We are looking for an elastic constant C13 of 89.70 GPa, within 5.00 GPa, among 10 crystals of space group P4/mmm. The elastic constant C13 is calculated for one crystal at a time, with PBE in GPAW.

The table below lists the formation energy of each candidate, known from earlier calculations.

| candidate | formation energy (eV/atom) |
|---|---|
| VMoC2 | -0.1854 |
| Ba2ZrPbO6 | -2.4748 |
| YScN2 | -1.7315 |
| KNaTa2O6 | -2.6296 |
| CsSnICl2 | -1.3420 |
| YPbPTe | -0.7592 |
| CsPbBr2Cl | -1.4541 |
| YInN2 | -0.6637 |
| ZnNi | -0.2515 |
| FeSi2 | -0.3592 |

Among crystals of space group P4/mmm, a higher formation energy has mostly gone with a higher elastic constant C13 in earlier results, which tells us where to look. First up is Ba2ZrPbO6, with a result of 66.04 GPa. Being below the target, the result points to a higher formation energy. For YScN2 (formation energy -1.7315 eV/atom), the calculation gave 89.70 GPa. This crystal meets the target, and we have found it after two runs.